### Finding the biaxial strain in the (100) plane at which Ba2ZrTiO6 (P4/mmm) reaches a given mean nearest-neighbour distance

Which biaxial strain in the (100) plane gives Ba2ZrTiO6 (P4/mmm) a mean nearest-neighbour distance of 2.165 Å, within 0.001 Å? Runs with rigid-ion Morse in LAMMPS settle the question. Calculations are available only at the following settings: -1, 0, +1 and +2 %.

Starting at 0 %, the value comes out as 2.178 Å.

The value so far is too high. Since stretching a crystal usually moves its atoms apart, the next run uses -1 %, which gives 2.165 Å. The target of 2.165 Å is thus met within the tolerance, and the search stops here.